Which shear strain between [001] and [100] gives BaZr2PbO6 (Pmm2) a mean nearest-neighbour distance of 2.192 Å, within 0.003 Å? This is determined with PBE in Quantum ESPRESSO 7.5. No settings other than 0, +2.25, +4.5 and +6.75 % are available for runs.

A first run at 0 % yields 2.198 Å. Because the first run, at the end of the range, already came out too high, the search moves to the remaining side and continues with +4.5 %: 2.176 Å. The last two runs, joined by a straight line, put the target at about +1.2 %. The run at +2.25 %, nearest available, gives 2.185 Å. The search ends without a match. The results for 0 % and +2.25 %, which are neighbours, bracket 2.192 Å, yet both fall outside the tolerance. The closest is 0 % at 2.198 Å, and linear interpolation puts the target near +1.0 %.